## Tuning the density of SrLaCuO4 (Cmmm) by biaxial strain in the (001) plane

At what biaxial strain in the (001) plane does SrLaCuO4 (Cmmm) have a density of 6.43 g/cm³, within 0.01 g/cm³? r2SCAN runs in VASP 6.6.1 are used to find out. At -2.4, -1.6, -0.8 and 0 % a run is possible, and at no other setting.

A first calculation at 0 % returns 6.37 g/cm³. Current value: too low. It is known that stretching a crystal usually lowers its density. Accordingly, -1.6 % comes next and gives 6.48 g/cm³. The last two results, joined by a straight line, point to about -0.87 %. At -0.8 %, the closest setting, the value is 6.43 g/cm³. That is within the tolerance of the target, so the search ends.